At which number of layers does the band gap of HfSe2 (CdI2 type) reach 0.379 eV, within 0.008 eV? Calculations with PBE+D3(BJ) in VASP can answer this. Runs were possible at a fixed set of settings only. These were 1, 2, 3 and 4 layers.

At 4 layers, the calculation gives 0.352 eV. With 3 layers, the value is 0.376 eV. This setting comes next because the first run, at one end of the range, gave a value that was too low. Only one side was left to try. That meets the target of 0.379 eV, so the search is over.